It was to be determined which of 15 crystals of space group C2/m has a shear modulus of 133 GPa within 5 GPa. Candidates were calculated one after the other using UPET 0.3.1 at the PET-OMAD-S level. The candidates are listed below together with their formation energy, taken from earlier calculations.

| candidate | formation energy (eV/atom) |
|---|---|
| Ge4SnSe4S | −0.27 |
| RbYAl8 | −0.04 |
| Sc4AlN5 | −1.90 |
| ZrPtSn2Se8 | −0.56 |
| Y6ScGaN8 | −1.63 |
| Hf2Ta5N7 | −1.34 |
| Ti2W3 | −0.05 |
| Ta2WMo2 | −0.08 |
| YScN2 | −1.93 |
| YInN2 | −0.85 |
| Ta4WC5 | −0.51 |
| Na2Ag3Cl5 | −0.98 |
| ZrTi2Mo2N5 | −1.31 |
| Al6In | 0.08 |
| Ta3Nb2C5 | −0.67 |

In earlier results for crystals of space group C2/m, candidates with a higher formation energy mostly showed a lower shear modulus. The search is directed accordingly. A first calculation for Y6ScGaN8 gave 99 GPa. The value falls short of the target. Accordingly, YScN2, whose formation energy is lower at −1.93 eV/atom, was calculated next and yielded 132 GPa. This crystal is therefore the one that was sought, and the search is ended.